Picking a crystal with a set elastic constant C12 from crystals of space group R3

Which of these 11 crystals of space group R3 has an elastic constant C12 of 45.42 GPa, give or take 5.00 GPa? One candidate at a time, MACE-MPA-0 calculations in MACE answer that.

Here is the volume per atom for each candidate, taken from earlier calculations:

| candidate | volume per atom (Å³) |
|---|---|
| BaCo2SbAsO8 | 14.896 |
| Ti3VO6 | 10.693 |
| Mg2TiGeSe6 | 23.252 |
| Ni3SO6 | 9.381 |
| Cr3FeO6 | 10.317 |
| Nb3AlCuMo3 | 16.072 |
| Ti2GaCuSe6 | 21.100 |
| YScBi2O6 | 15.217 |
| LuY3O6 | 14.586 |
| MnSnS3 | 21.967 |
| Mg2Zn2Ge3SnO12 | 10.608 |

Going by earlier results for crystals of space group R3, those with a larger volume per atom mostly have a lower elastic constant C12. This guides which one to try.

1. For LuY3O6, the first candidate, the calculation gives 126.94 GPa.
2. Since the result is above the target, I picked MnSnS3, with a larger volume per atom of 21.967 Å³, and got 42.20 GPa.

This crystal matches 45.42 GPa within tolerance, which ends the search.